# Search over pressure for a prescribed minimum direct gap of CsAgO (I4/mmm)

The question is at which pressure the minimum direct gap of CsAgO (I4/mmm) equals 1.23 eV, to within 0.02 eV. It is answered by PBE+rVV10L calculations carried out in VASP. The geometries are those obtained from an earlier relaxation with PBEsol. Runs are available only at the following settings: 0, 2, 4 and 6 GPa.

First run: setting 0 GPa, result 1.44 eV. The initial run, at the outermost available setting, gave a value that is too high. One side of the range is left. 4 GPa is tried next and yields 1.23 eV. The tolerance is met. No further runs are made.